The question addressed here is which of 11 crystals of space group Cmc2_1 reaches a volume per atom of 14.32 Å³, allowing a deviation of 0.10 Å³. Candidates were calculated singly with PBE+U in VASP 6.6.1.

Each candidate is listed below together with its known mean atomic mass.

```
candidate,mean atomic mass (u)
Co3HgOF6,46
Li2TiMn3O8,25
SrCrFeO4,37
EuGdMgP2,79
Mn2CoBiO6,47
Nb2Cr2PbO9,46
KCo4BiO7,46
Gd3GaO6,64
Ca2MgCr2O7,27
SrNiF4,37
Ca3Cr2O7,28
```

The selection is guided by earlier results for crystals of space group Cmc2_1: in these, a higher mean atomic mass mostly goes with a larger volume per atom.

Starting with Mn2CoBiO6, the result is 12.66 Å³. As the result falls short of the target, the search moves to a higher mean atomic mass. The next candidate, Gd3GaO6 (64 u), yields 14.26 Å³. The result for Gd3GaO6, 14.26 Å³, lies within the tolerance, which ends the search after two runs.